Calculations with PBE in SIESTA were used to find the biaxial strain in the (001) plane at which the density of HfTiCN (P4/mmm) is 9.077 g/cm³, within 0.020 g/cm³. There are no runs outside 0, +0.75, +1.5 and +2.25 %, so intermediate settings cannot be checked.

At 0 % the result is 9.411 g/cm³.

The value so far is too high. Since stretching a crystal usually lowers its density, the next setting to try is +1.5 %, which gives 9.186 g/cm³.

Fitting a line through the last two results puts the target near +2.23 %. I ran the nearest setting, +2.25 %: 9.080 g/cm³.

That is within the tolerance of the target, so the search stops here after three runs.